Finding a wanted electron affinity among films with (001) faces that contain oxygen

Which of 12 films with (001) faces that contain oxygen has an electron affinity of 4.86 eV, within 0.20 eV? I calculate the electron affinity with PBEsol in GPAW 26.7.0, one candidate at a time.

Earlier calculations give the band gap of each candidate, listed in the table below.

| candidate | crystal structure | film | band gap (eV) |
|---|---|---|---|
| ZnSnO3(001) | C2/m | 15.1 Å | 1.7 |
| SnSO(001) | P2_13 | 5.7 Å | 0.5 |
| LaNbO4(001) | I4_1/a | 11.5 Å | 3.9 |
| SrO(001) | – | 13 Å, Sr at the surface | 2.6 |
| Sr3Cd2O5(001) | – | 13 Å, Cd at the surface | 0.6 |
| MgHfTiO5(001) | C2/m | 10.1 Å | 1.9 |
| CaMoO4(001) | I4_1/a | 8.5 Å | 3.4 |
| CsCNO(001) | Pnma | 11.2 Å | 4.5 |
| TiO2(001) | I4_1/amd | 14.3 Å | 1.4 |
| ZnSiO3(001) | C2/m | 5.5 Å | 2.5 |
| TaAlO4(001) | – | 10 Å, O at the surface | 3.0 |
| CaMgO4(001) | P2_1/c | 5.2 Å | 3.2 |

Earlier results on films with (001) faces that contain oxygen link a larger band gap to a smaller electron affinity in most cases, and I rely on that when picking candidates.

1. My first calculation is for Sr3Cd2O5(001), and it gives 5.24 eV.
2. To bring the value down, I go to a crystal with a larger band gap: TiO2(001) (1.4 eV). It gives 4.83 eV.

That matches the target of 4.86 eV, and I stop after two runs.